## Finding the biaxial strain in the (100) plane that gives WP2 (Cmc2_1) a target maximum zone-centre phonon frequency without LO shift

Using r2SCAN in the unnamed code, we looked for the biaxial strain in the (100) plane at which the maximum zone-centre phonon frequency without LO shift of WP2 (Cmc2_1) equals 574 cm⁻¹ to within 3 cm⁻¹. The settings open to us are -2, -1, 0, +1 and +2 %, and no runs are possible in between.

Starting from 0 %, the result is 545 cm⁻¹. The value is too low, and one run cannot show which direction helps, so we add a run at +1 %, giving 530 cm⁻¹. Drawing a straight line through the last two results puts the target near -1.9 %, so we run at -2 %, the closest setting available, and get 575 cm⁻¹. The result is within the tolerance, which completes the search after three runs.